Finding the strain along [111] under uniaxial stress that gives ZnS (zinc blende) a target volume per atom

For ZnS (zinc blende), the strain along [111] under uniaxial stress is varied until the volume per atom reaches 19.380 Å³ within 0.010 Å³. All runs use WC in ABINIT. Calculations can be performed at 0, +0.8, +1.6 and +2.4 % only.

The initial run is made at 0 % and gives 19.219 Å³.

It is known that stretching a crystal usually gives it more volume. As the value so far is too low, +1.6 % is the appropriate next setting. It yields 19.376 Å³.

This value is close enough to the target, and the search stops here.